### The mean nearest-neighbour distance of CdCu2SiTe4 (I-42m) as a function of pressure

Using PBEsol in GPAW 26.7.0, we search for the pressure that gives CdCu2SiTe4 (I-42m) a mean nearest-neighbour distance of 2.576 Å, within 0.005 Å. Only the settings 0, 2, 4 and 8 GPa were available for the calculations.

Our first run is at 2 GPa, and it comes out at 2.548 Å. The value so far is too low. Since pressure usually brings the atoms closer together, the next setting should lie on the side that corrects this, so we try 0 GPa, which gives 2.577 Å. The result is within the tolerance, so the search is complete after two runs in total.